I want to find the thickness of a film with (11-20) faces at which GaAlAs2 (R3m) has an ionisation energy of 5.491 eV, to within 0.004 eV. The runs use HSE06@PBE in GPAW. Before these calculations, all structures were relaxed with PBEsol. Runs are possible only at the following settings: 4, 8, 12.1 and 16.1 Å.

At 8 Å the result is 5.519 eV. Too high so far. Since a single run gives no direction, a second one follows at 16.1 Å, with 5.482 eV. The target lies between the results at 8 Å and 16.1 Å, so the next run is at 12.1 Å, between them. It gives 5.493 eV. This meets the target of 5.491 eV within the tolerance, which ends the search.